This entry finds the biaxial strain in the (110) plane at which the band gap of Ba2HfO4 (I4/mmm) reaches 6.25 eV, within 0.01 eV. Calculations with GLLB-SC in GPAW 26.7.0 supply each value. The geometries rest on a prior relaxation with PBEsol, a different method from the one used for the values. Runs are possible at -1, -0.5, 0, +0.5 and +1 % only.

A first run at 0 % returns 6.31 eV.

Too high so far. Since one run cannot show the direction, the search tries -1 % next, which gives 6.25 eV.

The value falls within the tolerance of the target, which ends the search.